## Finding the pressure at which PbZrO3 (cubic perovskite) reaches a target lattice parameter a

At which pressure the lattice parameter a of PbZrO3 (cubic perovskite) comes to 4.1475 Å, within 0.0040 Å, is settled here by calculations with CHGNet 0.3.0 in the chgnet package. Within this work, runs are possible at 0, 4, 8 and 12 GPa and at no other settings.

The first run, at 0 GPa, gives 4.2109 Å. It is known that pressure usually shortens the lattice parameters. With the present value too high, the next run therefore uses 4 GPa, which yields 4.1770 Å. Drawing a straight line through the last two results puts the target at about 7.5 GPa, so the next run is at 8 GPa, the nearest setting available. It gives 4.1482 Å. Here the tolerance is met, and the search stops after three runs in total.